**Worked exercise: searching crystals of space group I-4 for a given minimum direct gap**

The task is to find, among 11 crystals of space group I-4, one whose minimum direct gap is 2.56 eV to within 0.10 eV. Each candidate is calculated in turn with r2SCAN in the unnamed plane-wave code.

To guide the search, we use the mean atomic mass of each candidate, which is already available:

| candidate | mean atomic mass (u) |
|---|---|
| LiIn2CuS4 | 53.55 |
| NaCdAgSiS4 | 49.95 |
| BeTeO4 | 33.43 |
| Li2BeSnS4 | 33.73 |
| LiIn2AgS4 | 59.09 |
| LiAgB2O4 | 25.05 |
| Li2GaInS4 | 40.83 |
| InAgGeSe4 | 87.31 |
| Si4GeC5 | 24.50 |
| InAg2BS4 | 58.70 |
| Li2CdSiSe4 | 58.78 |

Earlier calculations on crystals of space group I-4 show that the minimum direct gap mostly decreases as the mean atomic mass increases. This rule, which we apply only to crystals of space group I-4, guides the choice. The first candidate is LiAgB2O4, and its minimum direct gap comes out as 3.96 eV. The result is above the target. The next candidate should have a higher mean atomic mass, so we take LiIn2CuS4 (53.55 u) and obtain 1.15 eV. A straight line through the last two results puts the target at a mean atomic mass of about 39.25 u. Of the remaining crystals, Li2GaInS4 comes nearest (40.83 u), and it gives 3.10 eV. Drawing a straight line through the last two points, we expect the target near a mean atomic mass of 44.35 u. The closest remaining candidate is NaCdAgSiS4, at 49.95 u, which yields 2.26 eV. The last step is to compare the remaining candidates with the range the search now calls for. By the search rule and the results so far, a mean atomic mass between 40.83 u and 49.95 u is needed to reach 2.56 eV. None of the untried candidates has one. With four runs made in total, the search ends, and the closest result belongs to NaCdAgSiS4, with 2.26 eV.